Adjustment of biaxial strain in the (0001) plane to reach a set band gap for Zn3Cd2SeS4 (R3m)

For Zn3Cd2SeS4 (R3m), the biaxial strain in the (0001) plane giving a band gap of 0.443 eV, to within 0.010 eV, was sought through a series of calculations with PBEsol in Quantum ESPRESSO. The available settings were limited to -3.6, -2.4, -1.2 and 0 %, and no runs were made at other values.

A first calculation at -1.2 % yielded 0.644 eV.

With the result too high and no direction yet known, the next run was placed at -3.6 %. It gave 0.445 eV. The result lay within the tolerance around the target of 0.443 eV, so no further run was made.